Here the question is which of 15 crystals that contain zinc reaches a shear modulus of 41 GPa, within 2 GPa. We answer it by calculating one candidate after another with PBE in the unnamed plane-wave code.

For each candidate, earlier calculations already provide the formation energy. The following table summarises these values.

| candidate | structure | formation energy (eV/atom) |
|---|---|---|
| Zn2SiGeAs4 | I-4 | −0.1805 |
| ZnGeO3 | C2/m | −1.4894 |
| LaZnSbO | P4/nmm | −1.7448 |
| Zn6Te3SeS2 | P31m | −0.5610 |
| Zn4Cd3HgSe8 | R3m | −0.5912 |
| Zn3Cd3Se5S | P3m1 | −0.6554 |
| Zn4SiGeO8 | I-4 | −1.7630 |
| ZnGe2O5 | Cmcm | −1.4795 |
| Zn2GeSnO6 | R3 | −1.4914 |
| MgZnCd2S2O2 | Amm2 | −1.1695 |
| Zn3Sb2P4 | P-43m | 0.1703 |
| ZrZnO3 | C2/m | −2.5570 |
| Zn2CrAl3S8 | R-3m | −0.9715 |
| MgZnCd2O4 | Amm2 | −1.4804 |
| MgZn3Cd2O6 | P31m | −1.4580 |

Earlier results for crystals that contain zinc show that those with a higher formation energy mostly have a lower shear modulus, and this guides the choice of the next candidate.

First in line is MgZnCd2O4, with a calculated shear modulus of 25 GPa. The value lies below the target, and Zn4SiGeO8, with a lower formation energy of −1.7630 eV/atom, comes next. The calculation yields 42 GPa. This meets the target of 41 GPa, so this crystal is the one sought.